Picking out a crystal with the right density of states near the Fermi level from crystals that contain chromium

Which of these 13 crystals that contain chromium has a density of states near the Fermi level of 0.351 states/eV per atom, to within 0.020 states/eV per atom? To find out, we calculate the density of states near the Fermi level for one candidate at a time, using PBEsol in SIESTA. The atomic positions and cell shapes come from an earlier relaxation with PBE. For each candidate, the mean atomic mass is already available. The table below lists it.

```
candidate   structure  mean atomic mass (u)
CrWB8            C2/m                 32.23
HfTi2Cr2N5        R3m                 44.83
HfCrC2           R-3m                 63.63
CrHI         P6_3/mmc                 59.97
CrW2            P-3m1                139.89
Ti2CrSi6         C222                 35.14
NbCrN2          P-6m2                 43.23
TiCrMo2B4        Amm2                 41.88
CrSe        NiAs type                 65.48
CrMoSiGe         P2_1                 62.17
NaCr2S4          P2/m                 36.46
HfCrN            Cmmm                 81.50
Cr2MoN3          Immm                 40.33
```

Earlier calculations on crystals that contain chromium show a trend that guides our choice: crystals of this kind with a higher mean atomic mass mostly have a higher density of states near the Fermi level. We start with CrSe, whose density of states near the Fermi level comes out as 0.486 states/eV per atom. The result is above the target. Moving to a lower mean atomic mass leads to HfTi2Cr2N5, whose mean atomic mass is 44.83 u. The calculation gives 0.366 states/eV per atom. We can stop here: this crystal meets the target of 0.351 states/eV per atom.